**Films with (11-20) faces: search for a given ionisation energy**

Among 14 films with (11-20) faces, we looked for an ionisation energy of 5.31 eV to within 0.06 eV, calculating one candidate at a time with WC in SIESTA. The crystal structures had been relaxed with PBEsol before these calculations. Each candidate's band gap had been calculated earlier. These values are given below.

```
candidate          crystal structure             film  band gap (eV)
Si3Sn(11-20)                     R3m  4.0 Å, H-capped           2.02
Ga5As4P(11-20)                   R3m            6.0 Å           0.22
GaAlAs2(11-20)                  P3m1            6.0 Å           0.85
MgCdTe2(11-20)                  P3m1            4.6 Å           2.92
GaN(11-20)                  wurtzite           11.1 Å           1.90
ZrHgS3(11-20)                   R-3c            6.6 Å           0.68
CdSnP2(11-20)                   P3m1            8.3 Å           0.70
Al4GaAs2P3(11-20)                R3m            7.9 Å           1.13
Al2SbP(11-20)                   P3m1            4.1 Å           1.67
MgCdSeS(11-20)                   R3m            6.2 Å           2.41
AlInO3(11-20)                    R3m            6.5 Å           1.66
GaInN2(11-20)                   P3m1            6.7 Å           1.02
Mg2Zn3S5(11-20)                  R3m            7.7 Å           3.07
LiNbO3(11-20)                    R3c           10.3 Å           3.04
```

We used a trend from earlier results for films with (11-20) faces: those with a larger band gap mostly have a higher ionisation energy.

First calculated was Al4GaAs2P3(11-20), with an ionisation energy of 5.39 eV. Since the result was too high, we chose GaInN2(11-20), with a smaller band gap (1.02 eV). Its result was 5.47 eV. The result for GaInN2(11-20) moved away from the target, against the rule of thumb, so the band gap was not all that counted. The search went on. Since the result was too high, we chose CdSnP2(11-20), with a smaller band gap (0.70 eV). Its result was 5.09 eV. Joining the last two results by a straight line gave a band gap of about 0.89 eV. We took GaAlAs2(11-20), the nearest remaining candidate at 0.85 eV, and got 5.31 eV. That matched the target of 5.31 eV, and no further crystals were checked.